This section determines the pressure required for NiCu7 (Cmmm) to reach a change in volume per atom of -2.534 % within 0.300 %. All runs were performed in SIESTA 5.4.2 at the PBE level. Only the settings 4, 8, 12 and 16 GPa can be used for the runs.

The first run, at 12 GPa, gave -6.481 %. A value below the target was obtained, and one run alone gives no direction, so 8 GPa was tried next, with the result -4.678 %.

A linear estimate from the last two results places the target near 3.2 GPa. The closest available setting is 4 GPa, which gave -2.419 %. This is within the tolerance of the target, and the search was ended after three runs.